**Determination of the biaxial strain in the (010) plane that gives Ga2AsP (Pm) a specified volume per atom**

The objective is a volume per atom of 21.6 Å³ for Ga2AsP (Pm), to within 0.1 Å³, by adjusting the biaxial strain in the (010) plane. Each run is an LDA calculation in VASP 6.6.1. Calculations are available only at the following settings: -1.2, 0, +1.2 and +2.4 %.

The first run, at 0 %, gives 20.8 Å³. With the result too low, the next setting is chosen on the side indicated by physics: stretching a crystal usually gives it more volume. The run at +2.4 % returns 21.6 Å³. The result agrees with the target of 21.6 Å³ within the tolerance, so no further runs are needed.